### Identifying a crystal with a given elastic constant C11 among crystals that contain lanthanum

We search 13 crystals that contain lanthanum for one with an elastic constant C11 of 180.5 GPa within 8.0 GPa, calculating elastic constant C11 with SevenNet-l3i5 in SevenNet 0.13.0 for one candidate at a time. For each candidate, the formation energy is available from earlier calculations and is given in the table below.

| candidate | formation energy (eV/atom) |
|---|---|
| LaCeTa2S2 (P4mm) | −0.7507 |
| LaTa2TlO7 (P4/mmm) | −2.7612 |
| LaAlPbO4 (I4mm) | −2.5615 |
| NaLaZr2O6 (P4/mmm) | −3.0860 |
| La2ScAlO6 (R-3) | −3.3995 |
| La3ScO (Pm-3m) | −1.1483 |
| LaY2TiO6 (P3m1) | −3.1728 |
| La3SnO (Pm-3m) | −1.5546 |
| LaCdCuAu (F-43m) | −0.4272 |
| LaSe (rock salt) | −2.0019 |
| LaS (rock salt) | −2.1746 |
| LaAl2B (P6_222) | −0.2272 |
| LaNbO3 (cubic perovskite) | −2.6486 |

Among crystals that contain lanthanum, previous calculations indicate that those with a higher formation energy mostly have a lower elastic constant C11, which is used to select the next candidate. The first candidate, La3ScO, gives an elastic constant C11 of 93.8 GPa. The last value lies below the target. Moving to a lower formation energy, LaS (−2.1746 eV/atom) is calculated, and 183.7 GPa is obtained. As this result lies within tolerance of the target value, this crystal is the one sought.